We search 14 crystals that contain hafnium for a formation energy of -1.96 eV/atom, allowing 0.10 eV/atom either way. One candidate at a time, the formation energy is calculated with WC in SIESTA.

Earlier calculations give us a starting point: the mean nearest-neighbour distance of each candidate, shown in the table below.

```
candidate   structure  mean nearest-neighbour distance (Å)
ZrHfCN             Pm                                 2.27
KLaHf2O6         Amm2                                 2.19
HfV3N4          Pm-3m                                 2.11
HfSn        CsCl type                                 3.05
Zr2Hf2TiN5       R-3m                                 2.23
HfZn2SnO6          R3                                 2.02
Hf4CN3          Pm-3m                                 2.27
SrZrHfPbO6      F-43m                                 2.23
Ba3HfTi2O9      P-3m1                                 2.16
HfVF6           Fm-3m                                 2.00
Zr2HfNbS8        C222                                 2.48
Y2HfTiO7         C2/m                                 1.95
HfPt4Si3           Pm                                 2.44
ZrHfO4          I-4m2                                 2.06
```

Earlier results for crystals that contain hafnium show that those with a larger mean nearest-neighbour distance mostly have a higher formation energy as well. We use this to guide the choice among the candidates. The first candidate is Ba3HfTi2O9, and its formation energy comes out at -3.53 eV/atom. The result is below the target. We therefore move to a larger mean nearest-neighbour distance and try HfPt4Si3 (2.44 Å), which gives -0.73 eV/atom. That is too high, so next we take a crystal with a smaller mean nearest-neighbour distance: KLaHf2O6, whose mean nearest-neighbour distance is 2.19 Å. It gives -3.47 eV/atom. We are too low, which points to a crystal with a larger mean nearest-neighbour distance. With 2.27 Å, Hf4CN3 fits, and it gives -1.93 eV/atom. This is the crystal we were looking for.